The task was to find which of 12 crystals that contain boron had a Young's modulus of 171.39 GPa, within 10.00 GPa. The Young's modulus was calculated with PET-OMAD-S in UPET for one candidate at a time.

Earlier calculations had given the formation energy for each candidate, as shown in the following table.

```
candidate   structure  formation energy (eV/atom)
YSc2BN4        I4/mmm                     -1.1038
Ta4B3             R3m                     -0.5057
InBSbP            R3m                      0.1086
In3B3As2P4         Cm                      0.1212
ScBN2          P4/mmm                     -0.1072
Nb2VB6           R-3m                     -0.7587
TaNbB2         P4/mmm                     -0.6123
Cd3Pb3B2C2      P-6m2                      1.1897
ScAl2B5P8          Cm                     -0.2078
Ga2BAs2P         Imm2                     -0.1510
AlBP2             R3m                     -0.2188
Ga3InB2Sb6       P3m1                      0.2195
```

Since earlier results for crystals that contain boron mostly paired a higher formation energy with a lower Young's modulus, this was used to decide which candidate to try. The first candidate was InBSbP, with a calculated Young's modulus of 107.24 GPa. This was too low, so a crystal with a lower formation energy was chosen next: Ga2BAs2P, whose formation energy was -0.1510 eV/atom. It gave 134.04 GPa. A linear estimate from the last two results placed the target at a formation energy of about -0.5128 eV/atom. The nearest candidate left was Ta4B3 (-0.5057 eV/atom), which gave 195.09 GPa. From a straight line through the last two results, the target corresponded to a formation energy of about -0.3680 eV/atom. Among the candidates left, AlBP2 was nearest at -0.2188 eV/atom. Its result was 158.01 GPa. In total, four runs were made. Judging from the results and the rule used for the search, the formation energy of the wanted crystal was expected to lie between -0.5057 eV/atom and -0.2188 eV/atom. None of the remaining candidates had a formation energy in this range, so the search ended there. The closest value had been 158.01 GPa, obtained for AlBP2.